At what share of S replaced by Se does the band gap of HgSbS3 (single layer) come to 0.794 eV, within 0.030 eV? This is settled by calculations with PySCF using PBEsol+D3. All crystals were first relaxed at the PBEsol level, and these structures were then used throughout. It should be kept in mind that the available settings are limited to 0, 33.3, 66.7, 83.3 and 100 %.

Starting at 100 %, one obtains 0.579 eV. A value that is too low at the very end of the range leaves only the settings on one side to be tried, and the search accordingly moved to 83.3 %, where the result was 0.697 eV. Drawing a straight line through the last two points suggests roughly 70 %, so the run is made at the nearest setting, 66.7 %, which yields 0.776 eV. The result is therefore close enough to the target, and the search concluded after three runs.